Among 12 crystals of space group Pmm2, the workflow seeks one with a phonon-limited resistivity at 300 K within 1 μΩ cm of 25 μΩ cm, calculating the phonon-limited resistivity at 300 K with PBEsol in the unnamed code for one candidate at a time. The following Drude plasma energies come from earlier calculations on the candidates.

```
candidate  Drude plasma energy (eV)
PtRhMo2                        5.90
NiPtMo2                        4.98
AgIrW2                         4.77
NiIrSi2                        4.71
AgPtMo2                        4.46
TiNbN2                         3.95
PtRuW2                         5.54
AgPtW2                         4.50
PtIrWMo                        5.45
AlCuRh2                        5.44
CuAu3                          8.17
CuPtMo2                        4.59
```

Earlier results for crystals of space group Pmm2 indicate that those with a higher Drude plasma energy mostly have a lower phonon-limited resistivity at 300 K, and the search uses this. Run 1: AgPtMo2, giving 22 μΩ cm. Since the value is too low, the next candidate is TiNbN2, whose Drude plasma energy is lower (3.95 eV). Result: 25 μΩ cm. The search stops here, since this crystal matches 25 μΩ cm.